Using VASP 6.6.1 and r2SCAN, we look for the strain along [1-100] under uniaxial stress at which the calculated mean nearest-neighbour distance of MoC (WC type) equals 2.1974 Å, allowing a deviation of 0.0004 Å. For this task, the runs have been set up at -2, -1, 0, +1 and +2 % and at no other settings.

Our first run is at 0 %, and it comes out at 2.1956 Å. Our current result is too low, and we know that stretching a crystal usually moves its atoms apart. This tells us which side of the range to search, and the next run, with +2 %, gives 2.1976 Å.

This meets the target of 2.1974 Å within the tolerance, and the search is complete. Interpolated between the runs, the setting for exactly 2.1974 Å comes out at around +1.80 %.